Runs with PBE in FLEUR are used to locate the biaxial strain in its plane at which the density of states near the Fermi level of CoTe2 (single layer) equals 0.60 states/eV per atom, within 0.01 states/eV per atom. Settings that can be run are limited to -1, 0, +1 and +2 %.

At 0 % the first run gives 0.65 states/eV per atom.

Too high. One run does not show which way to go, so a second run at +2 %: 0.83 states/eV per atom.

The last two runs, joined by a straight line, put the target near −0.6 %. At −1 %, the nearest setting, the result is 0.60 states/eV per atom.

That meets the target 0.60 states/eV per atom within tolerance. Search stopped after three runs.